A transverse speed of sound of 1.832 km/s, within 0.200 km/s, is the target for a search among 8 crystals that contain carbon. The calculations use SevenNet-0+D3(BJ) in SevenNet 0.13.0, one candidate after another. The following table lists the mean nearest-neighbour distance for every candidate, taken from earlier calculations.

```
candidate  structure  mean nearest-neighbour distance (Å)
CsCdCO3F       P-6m2                                 1.85
CdSe3C          R-3c                                 2.05
HfSi6C7          R3m                                 1.89
SiCO4          F-43m                                 1.41
Si6SnC7          R3m                                 1.90
SiCO4         C222_1                                 1.43
Si6GeC7          R3m                                 1.89
CdCS3           R-3c                                 1.91
```

Earlier results for crystals that contain carbon show that those with a larger mean nearest-neighbour distance mostly have a lower transverse speed of sound. This guides the choice among the candidates. The search starts with SiCO4 (F-43m), which gives 5.595 km/s. This is too high, so the next candidate has a larger mean nearest-neighbour distance: Si6SnC7, at 1.90 Å. It gives 5.141 km/s. Since the value lies above the target, CdSe3C is chosen next for its larger mean nearest-neighbour distance of 2.05 Å. It yields 1.311 km/s. Too low, so the search moves to a smaller mean nearest-neighbour distance. The choice is CdCS3, with 1.91 Å, which gives 1.783 km/s. CdCS3 meets the target with 1.783 km/s, after four runs.